For Fe (I4/mmm), we looked for the biaxial strain in the (001) plane at which the density of states near the Fermi level was 1.17 states/eV per atom, give or take 0.01 states/eV per atom. We ran PBE in CP2K 2026.2 at one setting after another. We restricted ourselves to -1.5, -1, -0.5 and 0 %, because no calculations could be carried out at any other setting.

The first run, at 0 %, gave 1.21 states/eV per atom. We had started at one end of the range, and the result there was already too high. Because no setting lay further out on that side, the search could only continue in the other direction. The next run used −1 % and returned 1.14 states/eV per atom.

We drew a straight line through the last two results. It crossed the target at about −0.57 %, so we ran the nearest available setting, −0.5 %, and got 1.17 states/eV per atom. That was close enough, and the search ended here.